Calculations with PBE+D3(BJ), run in GPAW, are used to find the pressure that brings the lattice parameter a of ReMoS4 (P-6m2) to 3.0771 Å, allowing 0.0030 Å either way. Only certain settings are open to the calculations here, namely 0, 2, 4 and 6 GPa.

The opening run is made at 0 GPa and returns 3.1362 Å. Because pressure usually shortens the lattice parameters, a value that is too high points towards 4 GPa. Running that setting yields 3.0955 Å. A straight line through the last two runs reaches the target at about 5.8 GPa. The nearest available setting is 6 GPa, which gives 3.0779 Å. Close enough to the target of 3.0771 Å, that result ends the search.